Which biaxial strain in the (001) plane gives Si2GeN4 (P2_1/m) a band gap of 3.316 eV, to within 0.020 eV? This is determined by calculations with LDA in CP2K. Structure relaxation was done separately, with PBE, before these calculations. No settings other than -0.8, 0, +0.8 and +1.6 % can be run.

Run 1, at +0.8 %: 3.377 eV.

Too high. To find the direction, a second run follows at +1.6 %, giving 3.272 eV. No setting meets the tolerance. +0.8 % and +1.6 % are neighbours and bracket the target of 3.316 eV, but neither result is close enough. The closest is +1.6 %, with 3.272 eV. Linear interpolation between the two reaches 3.316 eV at about +1.26 %.